This search sought the pressure giving Cd4Te2SeS (Pm) a volume per atom of 31.264 Å³, within 0.070 Å³. All runs used PBE with VASP. Runs were possible only at 0, 0.5, 1 and 2 GPa.

The first run, at 0 GPa, gave 31.958 Å³. It is known that pressure lowers the volume per atom. Because the current value was too high, 1 GPa was chosen next. It gave 31.218 Å³. That met the target of 31.264 Å³ within the tolerance, which closed the search.